Which of 10 films with (10-10) faces that contain nitrogen has an electron affinity of 3.8 eV, within 0.1 eV? The electron affinity was calculated with HSE06@PBE in GPAW 26.7.0, one candidate at a time. Structures were relaxed with PBE first, and the properties were then calculated on those fixed structures with a different method. Below, each candidate is listed with its band gap as found in earlier calculations.

```
candidate          crystal structure                     film  band gap (eV)
BN(10-10)                   wurtzite                   15.5 Å          5.301
AlIn5N6(10-10)                  P31m                   15.8 Å          1.223
In2AsN(10-10)                      –    8 Å, N at the surface          0.578
Al5GaN6(10-10)                  P31m                    4.7 Å          3.109
AlN(10-10)                  wurtzite                    5.4 Å          3.738
Ga3InN4(10-10)                     –  11 Å, In at the surface          1.385
Al5InN6(10-10)                  P31m                   14.4 Å          3.656
GaN(10-10)                  wurtzite                   11.2 Å          2.643
AlGa2In3N6(10-10)               P31m                   10.1 Å          1.717
AlGa5N6(10-10)                  P31m                   14.4 Å          3.195
```

Earlier results for films with (10-10) faces that contain nitrogen show that those with a larger band gap mostly have a smaller electron affinity. This guides the choice of the next candidate.

Starting with AlGa2In3N6(10-10), the calculated electron affinity is 4.4 eV. That is too high, so a crystal with a larger band gap comes next: GaN(10-10), with a band gap of 2.643 eV. It gives 3.9 eV. That settles it. This crystal is the one looked for, after two runs in total.